Search among zinc-doped crystals that contain carbon for a given substitution energy

Goal: find one of 9 zinc-doped crystals that contain carbon with a substitution energy of 0.725 eV, within 0.100 eV. Candidates are calculated one by one with PBEsol in the unnamed plane-wave code.

Earlier calculations provide the change in volume per atom for all candidates, as listed here.

\begin{tabular}{lrrr}
\hline
candidate & crystal structure & defect & change in volume (\%) \\
\hline
GaMo2C & P6\_3/mmc & Zn-doped, cell of 32 atoms & -0.3 \\
AgBC4N4 & P-43m & Zn-doped, cell of 40 atoms & 5.0 \\
Ti10Ga6C & P-31m & Zn-doped, cell of 51 atoms & -0.1 \\
Ti5Al2C3 & R-3m & Zn-doped, cell of 40 atoms & -0.1 \\
NaIn2TlC2 & P-6m2 & Zn-doped, cell of 24 atoms & -1.1 \\
TaC & rock salt & Zn-doped, cell of 54 atoms & -0.1 \\
Ti3AlC & Pm-3m & Zn-doped, cell of 40 atoms & -0.2 \\
CdCN2 & R-3m & Zn-doped, cell of 32 atoms & -2.6 \\
Nb2GaC & P6\_3/mmc & Zn-doped, cell of 32 atoms & 0.0 \\
\hline
\end{tabular}

Earlier results for zinc-doped crystals that contain carbon show that those with a larger change in volume per atom mostly have a higher substitution energy. This guides the choice. We start with Zn-doped CdCN2. It gives -0.179 eV. This falls short. The next candidate, Zn-doped GaMo2C, has a larger change in volume per atom of -0.3 %. Its result is 0.409 eV. A linear estimate from the last two results gives a change in volume per atom of about 0.9 %. The closest remaining candidate is Zn-doped Nb2GaC, at 0.0 %. The result is 0.668 eV. This is the crystal the search looked for.